## HfPbO3 (cubic perovskite): adjusting pressure to reach a set volume per atom

The volume per atom of HfPbO3 (cubic perovskite) should come to 14.18 Å³, within 0.05 Å³. The pressure that achieves this is sought with PBE in CP2K. At 0, 4, 8 and 16 GPa a run is possible, and at no other setting.

Starting at 4 GPa yields 13.87 Å³.

The value so far is too low. Since pressure lowers the volume per atom, the next setting is 0 GPa. It gives 14.19 Å³. That is within the tolerance of the target, so the search ends.